## The strain along [001] under uniaxial stress required for a chosen density in BaMoP2O8 (C2/m)

The problem is to find the strain along [001] under uniaxial stress at which the density of BaMoP2O8 (C2/m) reaches 4.141 g/cm³, within 0.004 g/cm³. Calculations with PBEsol in VASP 6.6.1 are used to answer it. The admissible settings for a run are -2, -1, 0, +1 and +2 %. No other values can be treated.

The calculation at -1 %, our starting point, gives 4.122 g/cm³.

As the value found so far is too low and stretching a crystal usually lowers its density, the search continues with -2 %. The result at this setting is 4.142 g/cm³.

This value is close enough to 4.141 g/cm³, and the search is complete after two runs.